Finding the biaxial strain in the (11-20) plane for a target minimum direct gap in HfZn2SnO6 (R3)

The task is to find the biaxial strain in the (11-20) plane that gives HfZn2SnO6 (R3) a minimum direct gap of 2.436 eV. The result may differ from the target by 0.009 eV. Each run uses PBE in SIESTA. The only settings that can be computed are -0.8, 0, +0.8 and +1.6 %.

The search starts at +0.8 %. The result is 2.335 eV. This is too low. With one run, the right direction is unknown. The second run uses +1.6 %. Its result is 2.259 eV. A straight line through the two latest runs suggests about -0.26 %. The run is made at 0 %, the closest available setting. It gives 2.404 eV. The value moved toward the target without reaching it. The search continues in the same direction at -0.8 %. It yields 2.437 eV. This value is close enough to 2.436 eV. The search ends after four runs.

The table below gives each run in turn. The sequence matches the order of the work.

\begin{tabular}{lr}
\hline
strain (\%) & minimum direct gap (eV) \\
\hline
0.8 & 2.335 \\
1.6 & 2.259 \\
0 & 2.404 \\
-0.8 & 2.437 \\
\hline
\end{tabular}